The task is to find, among 9 crystals of space group P4/mbm, a crystal whose bulk modulus is 185.8 GPa, with a tolerance of 1.0 GPa. Each candidate is calculated in turn using PBEsol in VASP 6.6.1. The table below lists the formation energy of each candidate, taken from earlier calculations.

```
candidate  formation energy (eV/atom)
Ti2PtSi2                      -0.9684
LaB2C2                        -0.4783
ScB2C2                        -0.4236
Zr2TiSi2                      -0.9182
Ti2WSi2                       -0.7398
Ta3Ga2                        -0.3208
YB2C2                         -0.5022
TiTa2Si2                      -0.7377
Ti2RuSi2                      -0.8420
```

Among crystals of space group P4/mbm, a higher formation energy has mostly gone together with a higher bulk modulus in earlier results, and this is used to choose among the candidates.

The first candidate is Ti2WSi2, whose bulk modulus comes out as 192.9 GPa. As the result lies above the target, the next choice is Zr2TiSi2, with a lower formation energy of -0.9182 eV/atom. It gives 146.6 GPa. That is too low, so the next candidate is a crystal with a higher formation energy: Ti2RuSi2, whose formation energy is -0.8420 eV/atom. It gives 185.9 GPa. Since this agrees with 185.8 GPa, the crystal sought has been found, after three runs.